## A search over the biaxial strain in the (0001) plane for a desired in-plane stress in Na5BrCl4 (R-3m)

For Na5BrCl4 (R-3m), the biaxial strain in the (0001) plane is to be found at which the in-plane stress equals 0.88 GPa within 0.10 GPa. To this end, a series of calculations is performed in VASP with PBEsol. Runs were possible at -2.4, -1.2, +1.2 and +2.4 % only, and the discussion below is confined to these settings.

The first calculation, at +1.2 %, gives 0.49 GPa. At +2.4 %, the calculation gives 0.94 GPa. This setting was selected because the preceding value was too low and because more stretching needs more tensile stress. This lies within the tolerance, and the search therefore ends after two runs.